Among 8 crystals of space group P4/mmm, one with a Fermi velocity of 3.61 ×10⁵ m/s, within 0.10 ×10⁵ m/s, is sought. The Fermi velocity is obtained with PBEsol+SOC in VASP 6.6.1, one candidate per run. All structures had previously been relaxed with r2SCAN. Known values of mean atomic mass for all candidates are listed here.

| candidate | mean atomic mass (u) |
|---|---|
| HfNbC2 | 74 |
| ZrNbC2 | 52 |
| NbPtRh2 | 123 |
| NbPtMo2 | 120 |
| NbAlC2 | 36 |
| NbCu2Pt | 104 |
| NbPtRu2 | 123 |
| TiNbC2 | 41 |

The candidates are crystals of space group P4/mmm. For such crystals of space group P4/mmm, earlier results link a higher mean atomic mass with a lower Fermi velocity in most cases. The choice relies on this link.

The first candidate is NbAlC2, with a Fermi velocity of 4.82 ×10⁵ m/s. The value exceeds the target, so the search moves to a higher mean atomic mass. HfNbC2, at 74 u, gives 6.88 ×10⁵ m/s. For HfNbC2, the result departs from the rule of thumb and moves away from the target. Factors besides mean atomic mass play a role here. The search proceeds. Since the value is above the target, a crystal with a higher mean atomic mass is chosen next. This is NbPtRh2 (123 u), which gives 3.62 ×10⁵ m/s. The value falls inside the tolerance. This is the crystal the search was for.